At what pressure does the band gap of InS (Pnnm) reach 0.83 eV within 0.03 eV? Runs with PBEsol in VASP settle this. Calculations are available only at 0, 1, 2 and 3 GPa, so the answer must be chosen from these settings.

At 2 GPa, the starting point, the result is 0.44 eV. With the value below the target and no slope available from one run, a second run is made at 1 GPa, giving 0.61 eV. A straight line through the two latest results gives about -0.3 GPa for the target. The nearest available setting, 0 GPa, yields 0.85 eV. The target of 0.83 eV is thereby reached within the tolerance, after three runs in total.

All runs discussed so far are collected in the following table in chronological order.

```
pressure (GPa)	band gap (eV)
2	0.44
1	0.61
0	0.85
```